La4N2O3 (P-6m2): the pressure needed for a wanted mean nearest-neighbour distance

Question: what pressure gives La4N2O3 (P-6m2) a mean nearest-neighbour distance of 2.4512 Å, within 0.0010 Å? The runs below use PBE as implemented in Quantum ESPRESSO. Runs are available at 0, 1.5, 3 and 4.5 GPa and at no other settings.

I start at 4.5 GPa and obtain 2.4222 Å. The value so far is too low. Since pressure usually brings the atoms closer together, I moved to 3 GPa, which gives 2.4315 Å. Fitting a straight line to the last two runs, I expect the target near −0.2 GPa. The run at 0 GPa, the nearest option, gives 2.4512 Å. That is within the tolerance, so the search ends here.